Goal: find the biaxial strain in the (0001) plane at which CdHgSeS (P3m1) has a volume per atom of 25.6 Å³ (±0.1 Å³). All runs used Stillinger-Weber in LAMMPS 22 Jul 2025. Runs are only available at -2.4, -1.6, -0.8 and 0 %.

Starting at 0 %: 26.4 Å³. The value is too high, and since stretching a crystal usually gives it more volume, the next run uses -0.8 %. It gives 26.2 Å³. Correct direction, too small a step. Next run at -1.6 %: 25.9 Å³. A linear estimate from the last two runs points to about -2.40 %, so I ran the nearest setting, -2.4 %: 25.6 Å³. That meets the target of 25.6 Å³ within the tolerance, so no further runs are needed.

For reference, here are all the runs in the order they were made.

| strain (%) | volume per atom (Å³) |
|---|---|
| 0 | 26.4 |
| -0.8 | 26.2 |
| -1.6 | 25.9 |
| -2.4 | 25.6 |